This section follows a search through 9 crystals that contain aluminium for a formation energy of -0.546 eV/atom, with a tolerance of 0.040 eV/atom, where each candidate was calculated in turn with r2SCAN+D4 in the unnamed plane-wave code. Known from earlier work, the volume per atom of each candidate appears in the table below.

```
candidate            volume per atom (Å³)
LiAlS2 (P6_3/mmc)                    19.3
AlGa2Tl3TeSe5 (Cm)                   28.9
AlGa2Cd3Bi3Te3 (Cm)                  33.2
Al2GaAs2P (P3m1)                     21.8
AlSb2AsP2 (P3m1)                     28.9
Al4BiSbAs2 (R3m)                     26.4
Zn2AlAgS2O2 (Fmm2)                   15.7
Al2Ga3As4P (R3m)                     22.1
Al2GaInO6 (R3)                        9.7
```

The choice of candidates was guided by a trend seen earlier for crystals that contain aluminium: where the volume per atom is larger, the formation energy is mostly higher as well.

1. Starting with Al4BiSbAs2, the calculation yields -0.298 eV/atom.
2. The value is too high, which points to a crystal with a smaller volume per atom, and Al2Ga3As4P, whose volume per atom is 22.1 Å³, yields -0.524 eV/atom.

This crystal meets the target within the tolerance and ends the search.